The task is to find the pressure at which Ta2Nb3N5 (R-3m) has a mean nearest-neighbour distance of 2.156 Å, within 0.002 Å, using r2SCAN in VASP 6.6.1. Calculations are available only at the following settings: 0, 5, 10 and 20 GPa.

The first run, at 10 GPa, gives 2.172 Å. Because pressure usually brings the atoms closer together and the value so far is too high, 20 GPa is the setting to try next. It gives 2.155 Å. With this value inside the tolerance, the search is complete after two runs. Between the runs, an interpolated value of exactly 2.156 Å lies at about 19.41 GPa.